Among 12 crystals of three elements, one with a density of 6.648 g/cm³, within 0.300 g/cm³, is sought. Calculations use PBE in VASP 6.6.1, one candidate per run.

Each candidate's mean atomic mass is available in advance, as listed:

| candidate | structure | mean atomic mass (u) |
|---|---|---|
| RbAlH4 | I-4m2 | 19 |
| CsNi2Se2 | I4/mmm | 82 |
| Pd2IN | P4_2 | 88 |
| MgSnN2 | P-4m2 | 43 |
| Ti3Al2Cu | P2/m | 44 |
| CsSn4As3 | P4/mmm | 104 |
| Ga4As3P | P3m1 | 67 |
| Zr2CoP | P2_1/m | 68 |
| Ru2BSb | P2_1 | 84 |
| Li6Br3N | I4/m | 30 |
| Nd2Zn3Tl3 | Pmmm | 137 |
| Al3InN4 | P-43m | 31 |

The choice of candidate follows a trend seen in earlier results for crystals of three elements. There, a higher mean atomic mass mostly comes with a higher density.

1. Candidate 1: MgSnN2. Result: 4.978 g/cm³.
2. To raise the value, a crystal with a higher mean atomic mass is taken: Ga4As3P, at 67 u. Its result is 4.830 g/cm³.
3. The result for Ga4As3P moved away from the target, contrary to the rule of thumb. The mean atomic mass is therefore not the only factor. The search continues. Since the value falls short of the target, Pd2IN is chosen next for its higher mean atomic mass of 88 u. Result: 6.710 g/cm³.

This is the crystal sought, and the search ends.